For YTaO4 (P2/c), the transverse strain depends on strain along [001] under uniaxial stress. The aim is a value of 0.65 %, within 0.06 %. The calculations are done with PBEsol in VASP. The settings at which a calculation may be performed are restricted to -2, -1, +1 and +2 %.

The first run is at -1 %. It gives 0.32 %. So far the result was too low. It is known that a crystal that is stretched in one direction usually shrinks across it. That pointed to -2 % as the next setting. The run gave 0.66 %. The target is 0.65 %, and this is within the tolerance. We stop here. The runs can be interpolated. They place the exact value of 0.65 % near -1.97 %.